The question was at which pressure the change in volume per atom of SrS (rock salt) would reach -3.623 %, within 0.400 %, and we answered it with r2SCAN calculations in VASP 6.6.1. Only the settings 2, 4, 6 and 8 GPa are admissible for the calculations.

The first run, at 8 GPa, gave -11.188 %. That first run, at the outermost setting, gave a value that was too low. Nothing lay past it, so we went the other way to 4 GPa, and the result was -6.416 %. From the last two runs, a linear estimate gave about 1.7 GPa. We could not run exactly there, so we took 2 GPa and got -3.502 %. So we had hit the target within the tolerance and stopped.